Calculations with PET-OMat-S+D3(BJ) in UPET 0.3.1 are used to find the biaxial strain in the (0001) plane at which the mean nearest-neighbour distance of Si3As3N (P6_3/m) comes to 2.020 Å, to within 0.001 Å. Calculations are available only at -1.5, 0, +1.5 and +3 %.

A first calculation at +1.5 % yields 2.014 Å.

Because stretching a crystal usually moves its atoms apart, a value that is too low points to +3 % as the next setting. This run gives 2.020 Å. The value is thus close enough to the target of 2.020 Å, and the search concludes.